Suppose we need a minimum direct gap of 1.556 eV, within 0.090 eV, and have 9 crystals of space group Cc that contain nitrogen to choose from. Using PBEsol in VASP 6.6.1, we calculate the minimum direct gap of one candidate after another.

We start from the mean nearest-neighbour distance values of the candidates, which come from earlier calculations:

```
candidate	mean nearest-neighbour distance (Å)
AlGaInN3	1.9412
PNO	1.5781
SbNO	1.9519
HfGe2N4	1.8555
AsNO	1.7585
Si3Ge2SnN8	1.7705
BiSbN2O	2.1114
HfSiN2O	1.7255
ZrSi2N4	1.7651
```

Earlier results show a rule for crystals of space group Cc that contain nitrogen: if the mean nearest-neighbour distance is larger, the minimum direct gap is mostly smaller. The choice follows this rule.

We start with ZrSi2N4. Its minimum direct gap comes out as 1.909 eV. Since the value is too high, the next candidate has a larger mean nearest-neighbour distance: Si3Ge2SnN8 with 1.7705 Å, giving 2.783 eV. This is a step in the wrong direction: Si3Ge2SnN8 breaks the rule of thumb. More than mean nearest-neighbour distance matters here, and we keep looking. Since the value is too high, the next candidate has a larger mean nearest-neighbour distance: AlGaInN3 with 1.9412 Å, giving 1.682 eV. The last two results give a linear estimate of about 1.9607 Å for the mean nearest-neighbour distance. Of the remaining crystals, SbNO, at 1.9519 Å, is nearest, and it gives 1.615 eV. That is close enough to the target of 1.556 eV, so this crystal is the answer.